The task: find the pressure at which the lattice parameter c of MnZnAlCu (P4mm) comes to 6.73 Å, within 0.02 Å. The runs use PBE in VASP 6.6.1. Only a limited set of settings is available. It consists of 0, 4, 8 and 12 GPa.

First try: 0 GPa. This gives 6.95 Å.

Our value is too high. Because pressure usually shortens the lattice parameters, the search moves toward 8 GPa. That run gives 6.74 Å. The result matches 6.73 Å within the tolerance. We stop here.